Calculations with PBEsol in VASP were run to find the share of Te replaced by Se that brings the formation energy of TiSn3Te4S4 (C2/m) to -0.526 eV/atom, within 0.006 eV/atom. Only the following settings are available for the runs: 0, 25, 50, 75 and 100 %.

At 25 %, the first run gives -0.451 eV/atom. This is above the target, and one run does not show which way to go, so a second run is made at 0 %. It gives -0.427 eV/atom. Since the last step moved away from the target, the search turns to 75 % on the other side, which gives -0.523 eV/atom. With this, the search is complete after three runs.